**Adjustment of share of Ge replaced by Sn to reach the required lattice parameter a of SiGe3O8 (P2/m)**

At which share of Ge replaced by Sn does the lattice parameter a of SiGe3O8 (P2/m) come to 4.49 Å, within 0.01 Å? PBE calculations in the unnamed code were used to find out. The available runs covered 0, 33.3, 66.7 and 100 %, and nothing in between or beyond.

The starting point was 0 %. The result was 4.42 Å.

Since the first run was already at the limit of the range and gave too low a value, the remaining settings all lay in one direction. 33.3 % was selected next. Result: 4.49 Å. This was within the tolerance, and the search ended after two runs.